This entry records a search among 12 films with (11-20) faces for one with a surface energy of 0.7 J/m², to within 0.1 J/m². Candidates are calculated one after another using PET-OMat-S in UPET 0.3.1. The mean nearest-neighbour distance of each candidate is known from earlier calculations and is listed below.

<table>
<tr><th>candidate</th><th>crystal structure</th><th>film</th><th>mean nearest-neighbour distance (Å)</th></tr>
<tr><td>BaHfAs2(11-20)</td><td>R-3m</td><td>8.0 Å</td><td>2.776</td></tr>
<tr><td>NbSiC2(11-20)</td><td>P3m1</td><td>4.8 Å</td><td>1.908</td></tr>
<tr><td>Si6GeC(11-20)</td><td>R3m</td><td>3.7 Å</td><td>2.121</td></tr>
<tr><td>SrZrPI(11-20)</td><td>R3m</td><td>8.1 Å</td><td>2.745</td></tr>
<tr><td>ZrTiC2(11-20)</td><td>R-3m</td><td>9.5 Å</td><td>2.123</td></tr>
<tr><td>ZnBe6Ni(11-20)</td><td>R-3m</td><td>5.5 Å</td><td>2.215</td></tr>
<tr><td>InBPN(11-20)</td><td>R3m</td><td>8.5 Å</td><td>1.771</td></tr>
<tr><td>WN(11-20)</td><td>WC type</td><td>7.1 Å</td><td>2.144</td></tr>
<tr><td>VGaC2(11-20)</td><td>R3m</td><td>4.9 Å</td><td>1.871</td></tr>
<tr><td>AlGaInP3(11-20)</td><td>P3m1</td><td>8.0 Å</td><td>2.387</td></tr>
<tr><td>LiNbO3(11-20)</td><td>R3c</td><td>7.8 Å</td><td>1.897</td></tr>
<tr><td>Cd2SeS(11-20)</td><td>R-3m</td><td>7.8 Å</td><td>2.597</td></tr>
</table>

Earlier results for films with (11-20) faces show that those with a larger mean nearest-neighbour distance mostly have a lower surface energy. This trend guides the choice of candidates here. The first calculation, for ZrTiC2(11-20), yielded 3.0 J/m². As the value is too high, the search moved to a larger mean nearest-neighbour distance, choosing BaHfAs2(11-20) (2.776 Å). The calculation gave 0.6 J/m². The result matches the target of 0.7 J/m², so this is the crystal that was looked for. The search took two runs.